Which of the crystals of three elements has the wanted longitudinal speed of sound

Among 11 crystals of three elements, which one has a longitudinal speed of sound of 3.23 km/s, within 0.10 km/s? PET-MAD-S 1.6 calculations in UPET are run for one candidate at a time. Known volume per atom, taken from earlier calculations, per candidate:

\begin{tabular}{lrr}
\hline
candidate & structure & volume per atom (Å³) \\
\hline
Ge3Sn5C2 & Cm & 22.742 \\
BeAgSb & P6\_3mc & 19.926 \\
TiZnBr6 & R-3 & 26.429 \\
AlIn2P3 & I-4m2 & 23.856 \\
Sc2B3N5 & C2 & 8.768 \\
KTaSe3 & cubic perovskite & 26.229 \\
NbAlRu & Amm2 & 15.456 \\
Ge4Te3S & Pm-3m & 25.135 \\
HfTiN2 & C2/m & 10.681 \\
Hg3Te2Se & Imm2 & 33.559 \\
Ta2Nb3C5 & R-3m & 11.255 \\
\hline
\end{tabular}

For crystals of three elements, earlier results indicate that the longitudinal speed of sound is mostly lower where the volume per atom is larger. The search uses this to decide which candidate to try.

Ta2Nb3C5 is calculated first. It gives 6.26 km/s. That is too high. So the next candidate has a larger volume per atom: Ge3Sn5C2, with 22.742 Å³. It gives 4.15 km/s. A straight line through the last two results puts the target at a volume per atom of about 27.751 Å³. Of the candidates left, TiZnBr6 comes nearest, with 26.429 Å³. It gives 3.21 km/s. That matches 3.23 km/s. Search done after three runs.